Out of 11 crystals that contain oxygen, we look for one with a maximum atomic spin moment of 4.09 μB, within 0.10 μB, and compute the maximum atomic spin moment one candidate at a time with rSCAN in VASP. We take the crystal structures as relaxed beforehand with PBE, and compute everything here on top of them.

Earlier calculations tell us the density of states near the Fermi level of all the candidates. Let us write them down.

| candidate | DOS within 0.2 eV of the Fermi level (states/eV per atom) |
|---|---|
| LaTi2BiO6 (P4/mmm) | 0.505 |
| Ba2NbFeO6 (Amm2) | 0.140 |
| NbFePb2O6 (Amm2) | 0.087 |
| SrRuO3 (I4/mcm) | 0.274 |
| Na2CoNiO4 (P-3m1) | 0.880 |
| Ba2TaFeO6 (P4/mmm) | 0.140 |
| Sr2NbRuO6 (I4/m) | 0.318 |
| Ba2TiVO6 (P4/mmm) | 0.209 |
| YTiO3 (P6_3/mmc) | 0.493 |
| SrCaRu2O6 (P4/mmm) | 0.238 |
| Ba2LaIrO6 (R-3) | 0.334 |

If we look at earlier results for crystals that contain oxygen, a higher density of states near the Fermi level mostly comes with a smaller maximum atomic spin moment. We choose the next candidate with that in mind.

We try Ba2LaIrO6 first and find 1.20 μB. That is too low, so we pick a crystal with a lower density of states near the Fermi level: NbFePb2O6, at 0.087 states/eV per atom, which gives 4.11 μB. This crystal fits 4.09 μB, and the search ends here after two runs.